Calculations with revPBE in FLEUR search 12 crystals that contain aluminium for a band gap of 2.78 eV, within 0.10 eV. One candidate is calculated at a time. Before the calculations, all structures were relaxed with PBE. The table below gives the known mean atomic mass of every candidate.

```
candidate  structure  mean atomic mass (u)
YScAlN3         C2/c                    34
NaAlO2          R-3m                    20
MnAlCoSi       F-43m                    42
AlGaIn2O6         R3                    42
Sc5Al3N8          Pm                    26
Al2CdSe4      spinel                    69
Al5GaAs6        P3m1                    55
ScAlO3        I4/mcm                    24
ScAl3N4        Pm-3m                    23
Al2CoNi2      I4/mmm                    46
Mg2TaAlO6      Fm-3m                    35
Al2S3           R-3c                    30
```

In crystals that contain aluminium, the mean atomic mass and the band gap mostly move in opposite directions, as earlier results show. Those with a higher mean atomic mass thus tend to have a smaller band gap. This guided the search.

1. The first calculation, for Mg2TaAlO6, gives 1.74 eV.
2. The value is too low. The search moves to a lower mean atomic mass. ScAlO3, with 24 u, gives 2.83 eV.

The crystal meets the condition. The search took two runs.